Our question is which of 16 crystals of four elements has an elastic constant C11 of 63.75 GPa, allowing a tolerance of 10.00 GPa. We calculate the elastic constant C11 with MACE-MPA-0 in MACE 0.3.16, one candidate after another. The table below lists the volume per atom of all candidates, taken from calculations done earlier.

| candidate | volume per atom (Å³) |
|---|---|
| HfTiNb2O8 (I-42m) | 10.98 |
| Hf2TiC2N (I4mm) | 11.54 |
| Li2Ta2PbO7 (I4/mmm) | 12.45 |
| Co3NiSi3Ge (R3) | 11.23 |
| AlGaAg2O4 (R-3m) | 12.02 |
| Zr2HfNbO8 (I-42m) | 11.45 |
| Li2NiAuO4 (I-4m2) | 9.86 |
| YFeBC (P4mm) | 12.22 |
| YAlIn2N4 (I-4) | 15.09 |
| Y2Ni3SbCl (R3m) | 18.78 |
| CsNiP3O9 (R3) | 16.58 |
| Al6GaBiAs6 (R3m) | 24.53 |
| Cd4HgSe2S3 (R3m) | 28.00 |
| SiGePbC (P3m1) | 19.97 |
| Eu2TiSnO6 (P4/mmm) | 13.05 |
| KZn4PO3 (P-6m2) | 16.43 |

Earlier work on crystals of four elements shows a trend that helps here, since a larger volume per atom tends to come with a lower elastic constant C11. Following this trend, we can pick the next candidate more sensibly. A first calculation for YFeBC gives 243.76 GPa. Since the result is too high, the next candidate should have a larger volume per atom. Y2Ni3SbCl, at 18.78 Å³, gives 56.41 GPa. Since this result falls within the tolerance, we have found the crystal that matches 63.75 GPa, after two runs.